The question here: at what strain along [100] under uniaxial stress does the density of states at the Fermi level of TiTa (Cmmm) reach 1.68 states/eV per atom, within 0.01 states/eV per atom? We answer it with PBEsol calculations in FLEUR. Calculations can be done at -2.4, -1.6, -0.8 and 0 % and at no other settings.

Our first calculation is at 0 %, and it gives 1.73 states/eV per atom. We started at the edge of the range and landed too high. From here the search can only go one way, so we try -1.6 %. This gives 1.68 states/eV per atom. That meets the target, so we stop after two runs.